Among 12 crystals of space group R3m, I searched for one with a volume per atom within 0.600 Å³ of 20.606 Å³, calculating the candidates one at a time with LDA in SIESTA 5.4.2.

For all candidates, the mean atomic mass was known beforehand. It is listed here.

| candidate | mean atomic mass (u) |
|---|---|
| Zn2SnPb2S5 | 82.4 |
| Al2Cd3O6 | 44.3 |
| Cd2SnPb2S5 | 91.8 |
| CaSnO3 | 41.4 |
| Sc4GaN5 | 32.0 |
| WMoN | 97.9 |
| Al2TeSe | 65.1 |
| In4As3P | 89.4 |
| Hg2SnPb2S5 | 109.5 |
| ZnInPS | 60.8 |
| TiMoN2 | 43.0 |
| GaTlTeSe | 120.2 |

I relied on a trend seen in earlier results for crystals of space group R3m: where the mean atomic mass is higher, the volume per atom is mostly larger as well.

My first calculation was for GaTlTeSe. The result is 29.265 Å³.

The result lies above the target, so the next candidate was Zn2SnPb2S5, with a lower mean atomic mass of 82.4 u. Its result is 20.814 Å³.

So this is the crystal that the search was meant to find, reached after two runs.